### Finding the strain along [001] under uniaxial stress at which GaInO3 (Cm) reaches the wanted band gap

We want to know at which strain along [001] under uniaxial stress the band gap of GaInO3 (Cm) comes to 1.15 eV, give or take 0.01 eV. The calculations were done with PBEsol in VASP. I should say that runs are possible at -1.6, -0.8, 0, +0.8 and +1.6 % and at nothing in between.

The first setting tried was 0 %, and it gave 1.18 eV. This is above the target, but a single run doesn't show which way to move. A second run at +1.6 % gave 1.13 eV.

Going by a straight line through the last two points, the target should be reached near +0.96 %. The nearest available setting, +0.8 %, gave 1.15 eV. That meets the target within the tolerance, so there was no need to go further. In all, the search used three runs.